The task is to pick out, from 10 crystals that contain germanium, one with a bulk modulus of 58.33 GPa within 4.00 GPa. The candidates are calculated singly with PET-MAD-S 1.6 in UPET. For each candidate, the mean nearest-neighbour distance is known from calculations done before. The values are:

```json
[
  {"candidate": "Si5Ge6C", "structure": "P3m1", "mean nearest-neighbour distance (Å)": 2.292},
  {"candidate": "Si2GeSn2", "structure": "R3m", "mean nearest-neighbour distance (Å)": 2.538},
  {"candidate": "ThCu2Ge2", "structure": "P4/nmm", "mean nearest-neighbour distance (Å)": 2.574},
  {"candidate": "Ge2Sn2Se3S", "structure": "R-3m", "mean nearest-neighbour distance (Å)": 2.866},
  {"candidate": "Ba3CdSiGe4", "structure": "Cm", "mean nearest-neighbour distance (Å)": 2.834},
  {"candidate": "HfNbGe2", "structure": "P4/mmm", "mean nearest-neighbour distance (Å)": 2.657},
  {"candidate": "GeSn3Te4", "structure": "Pm-3m", "mean nearest-neighbour distance (Å)": 3.148},
  {"candidate": "GeSn", "structure": "wurtzite", "mean nearest-neighbour distance (Å)": 2.661},
  {"candidate": "GeSnPb4", "structure": "P3m1", "mean nearest-neighbour distance (Å)": 2.843},
  {"candidate": "ZnGeN2", "structure": "R-3m", "mean nearest-neighbour distance (Å)": 2.077}
]
```

In earlier results for crystals that contain germanium, those with a larger mean nearest-neighbour distance have tended to show a lower bulk modulus, and we use that to choose the next candidate. Our first calculation, for HfNbGe2, gives 141.35 GPa. That is too high, so we moved to a crystal with a larger mean nearest-neighbour distance: Ge2Sn2Se3S, at 2.866 Å. It gives 55.57 GPa. This crystal meets the target of 58.33 GPa, which completes the search.